### Tuning the transverse strain of Li (hcp) by strain along [11-20] under uniaxial stress

To find the strain along [11-20] under uniaxial stress giving Li (hcp) a transverse strain of 0.7 % (tolerance 0.1 %), a series of PBE calculations was run in GPAW. Calculations are available only at the following settings: -2, -1, +1 and +2 %.

A first calculation at −1 % yields 0.4 %. Given that the present value is too low and that a crystal that is stretched in one direction usually shrinks across it, the appropriate next setting is −2 %. It gives 0.7 %. The result is within the tolerance, so no further runs are needed. Total: two runs.